# How to find the thickness of a film with (10-10) faces that gives CdTe (wurtzite) a wanted minimum direct gap

We want to find the thickness of a film with (10-10) faces at which CdTe (wurtzite) has a minimum direct gap of 1.378 eV, allowing 0.040 eV either way. Each run is a calculation with PBEsol in SIESTA. Runs are available at 4, 7.9, 11.9 and 15.9 Å and at no other settings.

To begin, we try 7.9 Å. The result is 1.565 eV. Since the value is too high and one run gives no direction, we probe at 4 Å. This gives 2.002 eV. The last step took us further from the target, so we try 11.9 Å, on the other side. It gives 1.398 eV. That is within the tolerance, and no further runs are needed.